## Finding the thickness of a film with (100) faces at which NbW2Mo3 (C2/m) has a given density of states near the Fermi level

We want the density of states near the Fermi level of NbW2Mo3 (C2/m) to be 0.640 states/eV per atom, within 0.020 states/eV per atom. The question is which thickness of a film with (100) faces gives this. Calculations with r2SCAN in the unnamed code answer it. Calculations are available only at 4.7, 9.5, 14.2 and 19 Å.

Start with 19 Å. The calculation returns 0.584 states/eV per atom.

The first run used a setting at one end of the range, and its value is too low. Only settings on one side remain. The next run uses 14.2 Å. It gives 0.635 states/eV per atom.

The target of 0.640 states/eV per atom is reached within the tolerance. The search ends after two runs.